This search looks among 9 crystals of space group Pmmm for one whose Debye temperature equals 729 K, within 9 K. Candidates are calculated one after the other with MACE-MPA-0 in MACE 0.3.16.

For each candidate, the mean nearest-neighbour distance is already known from previous calculations and is listed below.

| candidate | mean nearest-neighbour distance (Å) |
|---|---|
| TaNbRu2 | 2.759 |
| MnNiPdPt | 2.677 |
| NiPtRu2 | 2.562 |
| FeNi2Re | 2.524 |
| Hf4TiSiGeSnO16 | 1.943 |
| Ni2CuIr | 2.576 |
| Hf4Ti2SiGeO16 | 1.929 |
| Ti2TaNbO8 | 2.004 |
| HfSi2GeO8 | 1.852 |

For crystals of space group Pmmm, earlier results indicate that the Debye temperature is mostly lower where the mean nearest-neighbour distance is larger. The search uses this to decide which candidate to try.

For the first candidate, Ni2CuIr, the calculation gives 381 K. The result is below the target. The search therefore moves to a crystal with a smaller mean nearest-neighbour distance, HfSi2GeO8 (1.852 Å), which gives 729 K. With 729 K, HfSi2GeO8 meets the target, and no further candidates need to be calculated.